Finding the strain along [1-100] under uniaxial stress at which Ti3Co3SiGe2 (P-6) reaches a target density of states near the Fermi level

To find the strain along [1-100] under uniaxial stress that brings the density of states near the Fermi level of Ti3Co3SiGe2 (P-6) to 0.864 states/eV per atom (tolerance 0.004 states/eV per atom), we ran a series of LDA calculations in GPAW 26.7.0. Prior to these calculations, all structures were relaxed with r2SCAN. Within this study, runs can be made at 0, +1.2, +2.4 and +3.6 % and at no other setting.

At 0 %, the initial calculation yields 0.781 states/eV per atom.

+2.4 % was tried next, because the first run, made at the end of the range of settings, gave a value that was too low and left candidates on one side only. It gave 0.835 states/eV per atom.

A straight line through the last two runs reaches the target at about +3.7 %. The nearest available setting, +3.6 %, gives 0.865 states/eV per atom.

This lies within the tolerance, and the search for 0.864 states/eV per atom ended after three runs.

Below, each run discussed in this section is listed in the sequence in which it was made.

| strain (%) | DOS within 0.2 eV of the Fermi level (states/eV per atom) |
|---|---|
| 0 | 0.781 |
| 2.4 | 0.835 |
| 3.6 | 0.865 |